Goal: a density of states near the Fermi level of 0.46 states/eV per atom, within 0.01 states/eV per atom, among 9 crystals of space group P6_3/mmc. One candidate per run, calculated with r2SCAN in the unnamed code. Each candidate's volume per atom, as obtained in earlier calculations, is given here.

| candidate | volume per atom (Å³) |
|---|---|
| TiN | 11.127 |
| TaPd3 | 15.218 |
| Mn3Pt | 11.651 |
| Sn | 35.368 |
| TaNi3 | 11.979 |
| Ni3Sn | 12.532 |
| NiSi | 15.074 |
| TaRu3 | 14.527 |
| TaIr3 | 14.806 |

In earlier results on crystals of space group P6_3/mmc, volumes per atom and densities of states near the Fermi level mostly move in opposite directions, a larger volume per atom going with a lower density of states near the Fermi level. The search relies on this.

1. First, Sn is calculated. Its density of states near the Fermi level is 0.03 states/eV per atom.
2. Next, with a smaller volume per atom: TaPd3 (15.218 Å³), giving 0.46 states/eV per atom.

The crystal therefore meets the target 0.46 states/eV per atom, which completes the search.